**Matching a required minimum direct gap within crystals of two elements**

Of 11 crystals of two elements, which reaches a minimum direct gap of 5.4 eV, within 0.2 eV? Calculations with HSE06@PBE in GPAW answer this, one candidate at a time. The structures used here were relaxed with LDA in advance.

Each candidate is listed with its known mean atomic mass:

```
candidate         mean atomic mass (u)
Si3Ge (P-4m2)                    39.22
PbSe (rock salt)                143.09
MgTe (P6_3/mmc)                  75.95
GeO2 (P3_221)                    34.88
SnC (P6_3mc)                     65.36
Ta2O5 (Pmmn)                     63.13
WO3 (P6/mmm)                     57.96
RuGe (P2_13)                     86.85
ZrO2 (rutile)                    41.07
SrSe (rock salt)                 83.30
Cs2Te (P6_3/mmc)                131.14
```

Earlier results for crystals of two elements show that a higher mean atomic mass mostly goes with a smaller minimum direct gap. This guides the choice of candidates.

For Cs2Te, the first candidate, the minimum direct gap is 2.8 eV. The value lies below the target, so SrSe is chosen for its lower mean atomic mass, 83.30 u. It yields 3.7 eV. The value falls short of the target, so the next candidate has a lower mean atomic mass. WO3, at 57.96 u, gives 3.0 eV. The rule of thumb fails for WO3, whose result lies further from the target. The mean atomic mass is not the only factor. Being below the target, this result leads us to GeO2, which has a lower mean atomic mass of 34.88 u. The calculation returns 5.5 eV. That is close enough to the target, and this crystal is the one looked for.